We sought, among 13 crystals of space group P2/m, a crystal with a Fermi velocity of 2.21 ×10⁵ m/s, within 0.10 ×10⁵ m/s. The Fermi velocity was calculated for one candidate at a time with PBEsol in VASP. The following table lists, for each candidate, the mean nearest-neighbour distance established in earlier calculations.

| candidate | mean nearest-neighbour distance (Å) |
|---|---|
| Al2NiCu | 2.53 |
| TaNbW2 | 2.77 |
| NiRu2Mo | 2.53 |
| NiMo3 | 2.59 |
| Al2CoNi | 2.47 |
| ZrTiSi2 | 2.62 |
| Nb3Ag | 2.68 |
| FeNiPd2 | 2.60 |
| Ti2MnMo | 2.53 |
| LuVMo2 | 2.65 |
| AgW3 | 2.67 |
| AgMo3 | 2.64 |
| MnFe2Co | 2.40 |

Previous results for crystals of space group P2/m show a general tendency for the Fermi velocity to be higher when the mean nearest-neighbour distance is larger, and candidates were chosen with this in mind.

The first calculation, for ZrTiSi2, yields a Fermi velocity of 4.10 ×10⁵ m/s.

This is too high, so a crystal with a smaller mean nearest-neighbour distance was chosen next: Al2CoNi, with a mean nearest-neighbour distance of 2.47 Å. It gives 3.36 ×10⁵ m/s.

Being above the target, this result points to a smaller mean nearest-neighbour distance. MnFe2Co, with 2.40 Å, was therefore calculated next and gives 2.23 ×10⁵ m/s.

This crystal meets the requirement, and no further candidates were examined.